# Determination of the pressure at which LaCuS2 (P2_1/c) attains a specified band gap

For LaCuS2 (P2_1/c), runs with PBEsol in VASP were used to locate the pressure that gives a band gap of 1.05 eV ± 0.02 eV. Calculations are available only at the following settings: 0, 4, 8 and 16 GPa.

The run at 0 GPa, the first of the series, gives 1.21 eV. The search began at the end of the range of settings. That result exceeded the target, which leaves settings in only one direction. Accordingly, 4 GPa followed, with a result of 1.16 eV. A straight line through the last two runs reaches the target at about 12.8 GPa. The nearest available setting is 16 GPa, which gives 0.86 eV. A linear estimate from the last two results places the target near 8.4 GPa. The closest setting, 8 GPa, gives 1.06 eV. With this result the target of 1.05 eV is met within the tolerance, and the search ends.